This memo tracks a search: for Cr7W6 (R-3m), what biaxial strain in the (0001) plane brings the in-plane stress to -3.8 GPa within 0.8 GPa? Each run uses PBE in the unnamed plane-wave code. For this study, runs are limited to -1.5, -0.75, +0.75 and +1.5 %, with nothing in between.

The first run, at +1.5 %, gives 7.3 GPa.
So far the result is too high. We know that more stretching needs more tensile stress, so that points to -0.75 % as the next setting. It gives -3.9 GPa.
Close enough to the target of -3.8 GPa, so we are done after two runs.